Among 9 crystals of two elements, we look for a density of 11.7 g/cm³ within 0.4 g/cm³, running PBE calculations in the unnamed plane-wave code for one candidate at a time.

The table below lists the mean atomic mass of each candidate, which is already known.

| candidate | structure | mean atomic mass (u) |
|---|---|---|
| SiSb | zinc blende | 74.9 |
| Mg2B | I4/mmm | 19.8 |
| AlO2 | P6/mmm | 19.7 |
| Ga2H | Pn-3m | 46.8 |
| NaW | P6/mmm | 103.4 |
| ScSi10 | P-31m | 29.6 |
| RbNa | P4/mmm | 54.2 |
| Hf7N | R-3 | 157.9 |
| MgO5 | P4/mmm | 17.4 |

For crystals of two elements, earlier results show that the density mostly rises with the mean atomic mass, with a higher mean atomic mass giving a higher density. This steers the search. The search begins with Ga2H. Its density is 5.2 g/cm³. We are below the target and move to a higher mean atomic mass: NaW, at 103.4 u, yields 8.8 g/cm³. By linear estimate from the last two results, the target lies near a mean atomic mass of 149.0 u. The closest remaining candidate, Hf7N at 157.9 u, gives 12.9 g/cm³. With three runs complete, we find no crystal that meets the goal of 11.7 g/cm³. The data and the guiding rule call for a mean atomic mass from 103.4 u to 157.9 u, and no untried candidate lies in that window. The closest we get is 12.9 g/cm³, for Hf7N.